## Biaxial strain in the (001) plane needed to reach a target density of states near the Fermi level in RuO2 (rutile)

At which biaxial strain in the (001) plane does the density of states near the Fermi level of RuO2 (rutile) reach 0.574 states/eV per atom, within 0.006 states/eV per atom? This is answered here by calculations with PBE in GPAW. The crystal structures were relaxed beforehand with PBEsol, a different method from the one used for the values here. The data set covers the settings -1, 0, +1 and +2 % and no others.

We begin at +1 %, where the calculation gives 0.605 states/eV per atom.

Too high so far. A second point is needed to see the direction, and the run at -1 % gives 0.549 states/eV per atom.

A linear estimate from the last two results puts the target near -0.1 %. We run the closest available setting, 0 %, and obtain 0.572 states/eV per atom.

Since this lies within the tolerance, the search is finished.